Using HSE06@PBE in GPAW 26.7.0, we calculate the band gap of 9 crystals of space group P2_1/c that contain sulfur one by one until one reaches 2.10 eV within 0.06 eV. Structures come from an earlier relaxation with PBE.

The mean atomic mass is available for all candidates:

| candidate | mean atomic mass (u) |
|---|---|
| SnPS3 | 49.17 |
| Na2ZnS2 | 35.10 |
| Li2SO4 | 15.71 |
| HfS2 | 80.87 |
| CaBeS4 | 29.56 |
| SrBeS4 | 37.48 |
| MgBeS4 | 26.93 |
| BaBeS4 | 45.76 |
| SrLiSbS3 | 52.08 |

The choice is guided by earlier results for crystals of space group P2_1/c that contain sulfur: there, a higher mean atomic mass mostly means a smaller band gap. Starting with CaBeS4, we obtain a band gap of 2.85 eV. This is too high, so next is a crystal with a higher mean atomic mass: SrBeS4, with 37.48 u. It gives 2.06 eV. This crystal is therefore the one looked for. Search complete after two runs.